This search looks among 10 crystals of space group Cm for a bulk modulus of 52.3 GPa, within 5.0 GPa, calculating one candidate at a time with PET-MAD-S 1.6 in UPET.

Earlier calculations give the mean nearest-neighbour distance for each candidate, as listed below.

\begin{tabular}{lr}
\hline
candidate & mean nearest-neighbour distance (Å) \\
\hline
AlGa4Sb4P & 2.5465 \\
YAlIn2N4 & 2.0404 \\
Cd6TeSe5 & 2.6693 \\
Si2Ge3Sn3 & 2.5101 \\
In8SbAsP6 & 2.5726 \\
Zr3Hf3CN5 & 2.2678 \\
Al4Sb2AsP & 2.4857 \\
TaW3Si6Ge2 & 2.6091 \\
Zr4Ti2NbMoSi8 & 2.5185 \\
Mg3Zn5Te8 & 2.6745 \\
\hline
\end{tabular}

Among crystals of space group Cm, a larger mean nearest-neighbour distance has mostly gone with a lower bulk modulus in earlier results. The search uses this as a guide.

Al4Sb2AsP is the first candidate. Its bulk modulus is 60.6 GPa. Too high. Next comes Si2Ge3Sn3, whose mean nearest-neighbour distance is larger at 2.5101 Å, and it gives 53.8 GPa. Here the result falls within the tolerance, identifying this crystal as the one looked for.